The aim is the share of S replaced by Se at which MgHgS2 (R3m) has a volume per atom of 28.0 Å³, to within 0.2 Å³. Calculations use PET-OMat-S in UPET. The available settings are 0, 16.7, 83.3 and 100 %. No other setting can be run.

Starting at 16.7 %, the result is 25.6 Å³.

The value is too low. One run gives no direction, so the next run is at 83.3 %, giving 28.1 Å³.

Since the result is within the tolerance, the search ends.